### Search over strain along [11-20] under uniaxial stress for a target minimum direct gap of GaInSe2 (P3m1)

The minimum direct gap of GaInSe2 (P3m1) was to be brought to 0.15 eV, within 0.01 eV, by choice of the strain along [11-20] under uniaxial stress. The runs used rev-vdW-DF2 in VASP. Runs were possible only at the following settings: -3, -1.5, 0 and +1.5 %.

The search began at 0 %, which gave 0.25 eV. The value was too high. With only one run, the direction was unknown, so a second run followed at -1.5 %, giving 0.34 eV.

A linear estimate from the last two runs put the target at about +1.7 %. The run was made at +1.5 %, the nearest available, and gave 0.15 eV. The result fell within the tolerance, and no further runs were needed.